The aim is to find, among 14 bismuth-doped crystals, one with a maximum gap near the Fermi level of 1.63 eV (tolerance 0.06 eV). Candidates are calculated one by one using PBEsol in the unnamed plane-wave code. The table below lists the distance to the site's neighbours of each candidate, taken from earlier calculations.

```
candidate   crystal structure                                                                 defect  mean distance to neighbours (Å)
MgPbTeSe                  R3m                                             Bi-doped, cell of 28 atoms                             3.09
IrSnSe                 P2_1/c                                             Bi-doped, cell of 36 atoms                             2.73
ScTaO4                   P2/c                                             Bi-doped, cell of 24 atoms                             2.11
MgHfIn2O6               P-3m1                                             Bi-doped, cell of 40 atoms                             2.41
Si                       Cmcm                                             Bi-doped, cell of 60 atoms                             2.66
ZnO                  wurtzite                                             Bi-doped, cell of 48 atoms                             2.23
GaN                  wurtzite                                             Bi-doped, cell of 36 atoms                             2.28
SiGe                       Cm                                             Bi-doped, cell of 36 atoms                             2.70
WO3                    P2_1/c                                             Bi-doped, cell of 32 atoms                             2.07
Zr3TiO8                 P-43m                                             Bi-doped, cell of 48 atoms                             2.10
ZnCdHg2Te4                I-4                                             Bi-doped, cell of 32 atoms                             3.02
Ag2GeS3                Cmc2_1                                             Bi-doped, cell of 36 atoms                             2.64
KLuS2                    C2/m  Bi-doped, −1.5% biaxial strain in the (10-10) plane, cell of 36 atoms                             3.00
Hf2TiSe4S2                  –                                      Bi-doped, sheet, cell of 27 atoms                             3.07
```

For bismuth-doped crystals, earlier results link a larger distance to the site's neighbours to a smaller maximum gap near the Fermi level in most cases, so candidates were chosen with this in mind.

1. The first candidate is Bi-doped Hf2TiSe4S2, with a maximum gap near the Fermi level of 0.21 eV.
2. With the result too low, the next choice is Bi-doped ScTaO4, which has a smaller distance to the site's neighbours (2.11 Å). The calculation gives 2.19 eV.
3. Taking the last two results as points on a straight line places the target at a distance to the site's neighbours near 2.38 Å. With 2.41 Å, Bi-doped MgHfIn2O6 is the nearest remaining candidate. It gives 0.70 eV.
4. On a linear estimate the target corresponds to a distance to the site's neighbours of about 2.22 Å. Among those left, Bi-doped ZnO lies closest with 2.23 Å. Its result is 1.24 eV.

The search ended without a match. On the results gathered and the rule that guided the search, the wanted crystal should have a distance to the site's neighbours between 2.11 Å and 2.23 Å, but none of the untried candidates falls in that range. The closest result was that of Bi-doped ZnO, at 1.24 eV.